Our question is simple to state: what biaxial strain in the (0001) plane brings the strain normal to the plane of MgZnO2 (P3m1) to -2.694 %, to within 0.200 %? Calculations with rigid-ion Morse in LAMMPS 22 Jul 2025 will tell us. Runs are available at -1.5, -0.75, +0.75 and +1.5 % and at no other settings.

A first calculation at -1.5 % yields 2.027 %. It helps to recall that a crystal that is stretched in a plane usually gets thinner across it. With the value too high, this points us toward +0.75 %, which gives -1.214 %. A straight line through the last two runs reaches the target at about +1.78 %. The nearest available setting is +1.5 %, which gives -2.621 %. This result is close enough to the target, so the search stops after three runs.